The task in this exercise is to find the share of Ga replaced by Al that brings the volume per atom of GaAs (zinc blende) to 22.840 Å³, to within 0.004 Å³, using PET-MAD-S 1.6 as implemented in UPET 0.3.1. Calculations are available only at the following settings: 0, 25, 50, 75 and 100 %.

At 0 %, the first result is 22.827 Å³. Here the first result is too low, and it came from an extreme setting. That leaves settings on one side only. Taking 25 % next, we obtain 22.838 Å³. Here the result meets the target within the tolerance, and the search is complete after two runs.